The question here is at which thickness of a film with (11-20) faces the density of states near the Fermi level of HfWN2 (P-6m2) reaches 0.465 states/eV per atom, to within 0.020 states/eV per atom. We answer it with PBEsol calculations in GPAW. Any answer must be taken from the settings that can actually be run, which are 4.4, 5.8, 7.3 and 8.8 Å.

The first run, at 7.3 Å, gives 0.550 states/eV per atom. The value is too high, but one run alone does not tell us which way to move. A second run at 5.8 Å gives 0.620 states/eV per atom.

The last step went the wrong way, so the next run is at 8.8 Å, on the other side. It gives 0.460 states/eV per atom. That is within the tolerance, and the search is complete.